Looking among crystals of three elements for a given Debye temperature

The target is a Debye temperature of 335.5 K, within 20.0 K, and the candidates are 9 crystals of three elements. Calculations with revPBE in SIESTA are run for one of them at a time.

Each candidate's mean atomic mass is known in advance. Here they are.

```
candidate,structure,mean atomic mass (u)
GeSiO3,cubic perovskite,30
CsNaF2,R-3m,48
LiBiO3,R-3,53
Zr4HfN5,I4/m,61
CaPbO2,Pmma,70
InBN2,P-4m2,38
Al3P2N,P3m1,26
YAlN2,P3m1,36
NbSF2,P4/mmm,41
```

For crystals of three elements, earlier results suggest that where the mean atomic mass is higher, the Debye temperature is mostly lower. That points us toward the next candidate. For YAlN2, the first candidate, the Debye temperature is 449.7 K. That is too high, so we turn to a crystal with a higher mean atomic mass: CsNaF2, whose mean atomic mass is 48 u. It gives 219.4 K. A straight line through the last two results puts the target at a mean atomic mass of about 42 u. Of the remaining candidates, NbSF2 comes nearest (41 u), and it gives 443.6 K. The search closes here without finding the crystal. From what we have computed, and from the rule that steered us, its mean atomic mass ought to lie between 41 u and 48 u. There is, however, no remaining candidate in that range. Of everything tried, NbSF2 came closest, with 443.6 K.